Take 14 crystals of space group I4/mmm. We look for a formation energy of -1.142 eV/atom, with a tolerance of 0.050 eV/atom. We calculate one crystal after another with PBEsol in the unnamed plane-wave code. From earlier calculations, we already know the mean nearest-neighbour distance of each candidate. Here they are.

| candidate | mean nearest-neighbour distance (Å) |
|---|---|
| Cd3Cl4F2 | 2.3300 |
| YNi2P2 | 2.3853 |
| Hf2Cu | 2.8055 |
| Bi2SeO2 | 2.5031 |
| NiIr2Si6 | 2.3977 |
| W2Mo | 2.7235 |
| Ta3Pd2 | 2.7305 |
| Fe2Ni5Pd | 2.5118 |
| InAu3 | 2.9004 |
| YSc2BN4 | 1.8736 |
| TiGe3 | 2.6949 |
| In2Ge3O6 | 2.0128 |
| Cu2AgAu | 2.6668 |
| YRh2Si2 | 2.5167 |

For crystals of space group I4/mmm, a larger mean nearest-neighbour distance mostly goes with a higher formation energy. That is what earlier results show. So it guides which candidate we pick.

The first candidate is Ta3Pd2. Its formation energy comes out at -0.307 eV/atom. Above target. We go to Cd3Cl4F2, with its smaller mean nearest-neighbour distance of 2.3300 Å, and get -1.345 eV/atom. A linear estimate from the last two points says the mean nearest-neighbour distance should be about 2.4083 Å. The closest remaining candidate is NiIr2Si6, with 2.3977 Å. Its result is -0.541 eV/atom. The last two results define a straight line. That line reaches the target near a mean nearest-neighbour distance of 2.3471 Å. So we take YNi2P2, at 2.3853 Å, and get -1.128 eV/atom. This is close enough to -1.142 eV/atom. So this crystal is the one we wanted.